Search for a target formation energy among crystals that contain titanium

For 9 crystals that contain titanium, the question is which one reaches a formation energy of -2.24 eV/atom within 0.10 eV/atom. One candidate after another is calculated with PBE, using VASP.

The following table lists the mean nearest-neighbour distance of each candidate, known from earlier calculations.

| candidate | structure | mean nearest-neighbour distance (Å) |
|---|---|---|
| Zr3TiO8 | I-42m | 1.99 |
| Ti4ZnPbC2 | P-6m2 | 2.34 |
| ZrTiO4 | P2_1/m | 1.98 |
| TiTaC2 | Pmm2 | 2.24 |
| Ti2CoRuSi8 | P2/m | 2.42 |
| Ti5C2N3 | R-3m | 2.13 |
| TiSnPb2O6 | Fm-3m | 2.16 |
| TiAl2Rh | P4/mmm | 2.77 |
| Ti2NbPbO6 | R32 | 2.01 |

Guided by earlier results for crystals that contain titanium, in which a larger mean nearest-neighbour distance mostly came with a higher formation energy, the search picks its candidates accordingly.

The first candidate is TiTaC2, with a calculated formation energy of -0.20 eV/atom. The value is above the target. Moving to a smaller mean nearest-neighbour distance, the search turns to ZrTiO4 (1.98 Å), which gives -3.19 eV/atom. According to a linear estimate from the last two results, the target corresponds to a mean nearest-neighbour distance of about 2.06 Å. The nearest remaining candidate is Ti2NbPbO6, at 2.01 Å, which yields -2.20 eV/atom. The result matches the target of -2.24 eV/atom within the tolerance, so this is the crystal that was looked for.